### Which of the cadmium-doped crystals has the wanted substitution energy

The aim is to find, among 13 cadmium-doped crystals, one whose substitution energy is 4.47 eV within 0.09 eV. Candidates are done one at a time, with PET-OMat-S in UPET.

The change in volume per atom of each candidate is known from earlier calculations. The table lists it.

| candidate | crystal structure | defect | change in volume (%) |
|---|---|---|---|
| Li2AlGaO4 | C2/m | Cd-doped, cell of 32 atoms | 4.28 |
| GaIn2Sb3 | P3m1 | Cd-doped, cell of 24 atoms | −0.49 |
| MgHfB4 | Pmmm | Cd-doped, cell of 24 atoms | 1.53 |
| Ga5As3P2 | R3m | Cd-doped, cell of 30 atoms | 1.35 |
| AlIn2Sb3 | P3m1 | Cd-doped, cell of 24 atoms | 1.08 |
| ZnAl3 | Cu3Au type | Cd-doped, cell of 32 atoms | 1.57 |
| TiSi | Pnma | Cd-doped, cell of 32 atoms | 2.18 |
| ScBiTeO2 | I4mm | Cd-doped, cell of 25 atoms | −1.04 |
| MgIn2 | I4/mmm | Cd-doped, cell of 27 atoms | 0.69 |
| Ga3InP4 | R3m | Cd-doped, +3% biaxial strain in the (0001) plane, cell of 32 atoms | 0.61 |
| In3TlN4 | P3m1 | Cd-doped, cell of 32 atoms | 0.27 |
| CsBi2 | cubic Laves | Cd-doped, cell of 24 atoms | −0.10 |
| Ga3In3As5P | R3 | Cd-doped, cell of 48 atoms | −0.17 |

Earlier results for cadmium-doped crystals show that a larger change in volume per atom mostly goes with a higher substitution energy. This guides the choice among the candidates.

The search starts with Cd-doped ScBiTeO2. The result is 0.12 eV. Since this falls short of the target, the search moves to a larger change in volume per atom. Cd-doped Li2AlGaO4 has 4.28 % and gives 4.45 eV. This is the crystal that was sought. The search ends.